For LaB (rock salt), the volume per atom is varied until the calculated pressure equals -4.9 GPa within 0.4 GPa. All runs use PBE in VASP. Calculations are available only at the following settings: 21.384, 21.55, 21.893, 22.35, 22.804, 23.011, 23.261, 23.717, 24.401 and 25.085 Å³.

A first calculation at 21.384 Å³ yields 4.1 GPa. The value so far is too high. Since a smaller volume means a higher pressure, the next run uses 21.55 Å³, which gives 3.6 GPa.

A linear estimate from the last two runs places the target near 24.37 Å³. The run is therefore made at 24.401 Å³, the closest available setting, and gives -3.5 GPa. A straight line through the last two runs reaches the target at about 24.96 Å³. The nearest available setting is 25.085 Å³, which gives -4.7 GPa. This is within the tolerance of the target, and the search ends.